The task is to find the biaxial strain in the (010) plane at which Ni3Sn2Bi2 (Cm) has a density of 10.92 g/cm³, to within 0.02 g/cm³. The calculations use LDA in CP2K. Keep in mind that runs exist only for -3, -2, -1 and 0 %, so the answer must be one of these settings.

A first calculation at 0 % yields 10.71 g/cm³. Because stretching a crystal usually lowers its density, a result that is too low tells us which side to search on. The next run uses -2 % and gives 10.93 g/cm³. This is close enough to 10.92 g/cm³ to stop, after two runs in total. Exactly 10.92 g/cm³ would lie at about -1.91 %, according to an interpolation between the runs.